This search sought the pressure giving KNbO3 (R3m) a c-axis lattice thermal conductivity at 300 K of 10.21 W/(m K), within 0.10 W/(m K). All runs used PBEsol with VASP 6.6.1. Runs were possible only at 0, 2, 4 and 6 GPa.

Run 1 was made at 0 GPa and gave 8.01 W/(m K). An initial value below the target, obtained at the limit of the range, left settings on only one side to try. Next was 2 GPa: 8.76 W/(m K).

A straight line through the last two runs reached the target at about 5.9 GPa. The nearest available setting, 6 GPa, gave 10.18 W/(m K). The tolerance was met at this point, and the search for 10.21 W/(m K) was complete.